# Adjusting biaxial strain in the (10-10) plane to reach a given in-plane stress in SrRu2O6 (P-31m)

The biaxial strain in the (10-10) plane that brings the in-plane stress of SrRu2O6 (P-31m) to 0.9 GPa ± 0.2 GPa is sought, using r2SCAN in the unnamed code. The available settings are limited to -1.6, -0.8, +0.8 and +1.6 %. No other values can be run.

Starting at +1.6 % gives 1.9 GPa. The value is too high. Since more stretching needs more tensile stress, the next run uses +0.8 %, which gives 0.9 GPa. The result lies within the tolerance, and no further runs are needed.